The aim is to find, among 10 films that contain zinc, a crystal whose ionisation energy is 5.5 eV to within 0.1 eV. Candidates are calculated one after another using WC in GPAW. All calculations start from geometries previously relaxed with PBEsol. Previous calculations give the following band gaps for the candidates.

```
candidate	crystal structure	film	band gap (eV)
Zn2TeS(11-20)	R3m	8.1 Å	1.91
Mg2ZnHg2Te5(010)	Cm	6.8 Å	1.49
ZnO(001)	rock salt	6.4 Å	0.75
Zn2Cd2TeS3(11-20)	–	8 Å, Te at the surface	2.15
ZnSe(11-20)	wurtzite	6.0 Å	2.39
Zn3CdO4(010)	Cm	8.3 Å	0.99
MgZnSe2(11-20)	R3m	8.2 Å	2.27
MgZnTe2(11-20)	P3m1	4.4 Å	3.02
CdZnS2(11-20)	–	8 Å, S at the surface	2.13
MgZnO2(001)	–	11 Å, Zn at the surface	1.43
```

Among films that contain zinc, a larger band gap has in earlier results mostly gone together with a higher ionisation energy. The search makes use of this tendency. MgZnSe2(11-20) is calculated first. Its ionisation energy is 6.0 eV. The value lies above the target. Moving to a smaller band gap, the next choice is Mg2ZnHg2Te5(010) (band gap: 1.49 eV), with the result 5.2 eV. A straight line through the last two results puts the target at a band gap of about 1.78 eV. Of the remaining candidates, Zn2TeS(11-20) comes closest (1.91 eV), and it gives 5.5 eV. Since the value is sufficiently close to the target of 5.5 eV, this is the crystal that was being looked for. The search required three runs.